Among 10 crystals of space group I-42d, we want the one that reaches a Debye temperature of 834.02 K, within 30.00 K. We compute the Debye temperature with MACE-MPA-0 in MACE, one crystal after another.

Earlier calculations already give the volume per atom of each candidate, so we list them here.

| candidate | volume per atom (Å³) |
|---|---|
| AgGaS2 | 22.22 |
| BeGeN2 | 9.46 |
| SnS2 | 29.73 |
| SiSe2 | 27.53 |
| B2CS | 9.25 |
| Zn2GeO4 | 12.65 |
| Ga2GeS | 22.79 |
| ZrHf3O8 | 14.44 |
| AgBO2 | 9.53 |
| LiGaSe2 | 24.19 |

Earlier results for crystals of space group I-42d show that those with a larger volume per atom mostly have a lower Debye temperature. We use that to pick which candidate to try.

1. We begin with LiGaSe2 and get 239.19 K.
2. Since we're below the target, we try B2CS, with its smaller volume per atom of 9.25 Å³. It gives 1017.29 K.
3. A straight line through the last two results puts the target at a volume per atom of about 12.77 Å³. Of the crystals left, Zn2GeO4 comes nearest, at 12.65 Å³, and gives 398.13 K.
4. Fitting a straight line to the last two results, we land at a volume per atom of roughly 10.26 Å³. Among those left, AgBO2 is closest with 9.53 Å³, and it gives 532.68 K.
5. That lands too low. We choose BeGeN2, which has a smaller volume per atom of 9.46 Å³, and get 850.70 K.

That matches what we want, so this crystal is our answer.